### Finding a target Young's modulus within crystals that contain nitrogen

Among 12 crystals that contain nitrogen, we look for a Young's modulus of 99.3 GPa, allowing a tolerance of 10.0 GPa. The Young's modulus is computed with PET-OMat-S in UPET 0.3.1, one candidate at a time. The table below lists the formation energy of the candidates, as obtained in earlier calculations.

```
candidate,structure,formation energy (eV/atom)
HfCrN2,P3m1,-0.92
TaVN2,P3m1,-0.84
Y2AlInN4,P3m1,-1.00
TaV2N3,P-6m2,-1.17
Ta3V3N4,P4mm,-0.94
ZrNb7N8,P2/m,-1.04
Ta2VCN2,Amm2,-0.85
Zr7HfC6N2,C2/m,-1.20
Sc5In3N8,Pmm2,-1.10
YSc2InN4,Cmmm,-1.31
ZnGeN2,P3m1,-0.07
Zr3Hf2CN4,I4mm,-1.66
```

Among crystals that contain nitrogen, a higher formation energy has mostly gone together with a lower Young's modulus in earlier results, and the choice of candidates is guided by this.

1. We start with Zr3Hf2CN4, which gives 359.6 GPa.
2. The result lies above the target. Moving to a higher formation energy, we calculate Ta3V3N4 (formation energy −0.94 eV/atom) and find 256.1 GPa.
3. Because this is too high, the search moves to TaVN2, a crystal with a higher formation energy of −0.84 eV/atom. Its result is 98.0 GPa.

With this result, the crystal sought has been found, after three runs in total.